### Screening films that contain zinc for a target ionisation energy

Which of 8 films that contain zinc has an ionisation energy of 5.38 eV, to within 0.10 eV? To answer this, the ionisation energy is calculated candidate by candidate with WC, using Quantum ESPRESSO. As a preliminary step, the crystal structures had been relaxed with PBEsol, and these structures were then used unchanged. Values of the band gap from earlier calculations are available for all candidates and are listed below.

```
candidate          crystal structure                     film  band gap (eV)
La2Zn2SbPO2(100)                   –    8 Å, P at the surface            0.6
LaZnSbO(100)                       –   8 Å, Sb at the surface            0.5
MgZnO2(11-20)                   P3m1                    9.8 Å            2.1
ZnTe(10-10)                        –  11 Å, Te at the surface            1.7
CdZnS2(11-20)                   P3m1                    7.9 Å            2.2
La2Zn2SbAsO2(100)                  –   8 Å, As at the surface            0.7
La2Zn2BiSbO2(100)                  –   8 Å, Bi at the surface            0.2
ZnO(10-10)                  wurtzite                   11.2 Å            0.9
```

Among films that contain zinc, a larger band gap has in earlier results mostly gone together with a higher ionisation energy. The search uses this to decide which candidate to try. The calculation for LaZnSbO(100), the first candidate, yields 2.98 eV. Because the last result is too low, we move to ZnTe(10-10), whose band gap of 1.7 eV is larger. The calculation yields 5.13 eV. The result is below the target, so we continue with MgZnO2(11-20), a candidate with a larger band gap (2.1 eV), and obtain 5.75 eV. The search ends here without a match. Judging from the results so far and the rule that guided the selection, the sought crystal should have a band gap between 1.7 eV and 2.1 eV, yet none of the untried candidates falls within that interval. The closest result was that of ZnTe(10-10), with 5.13 eV.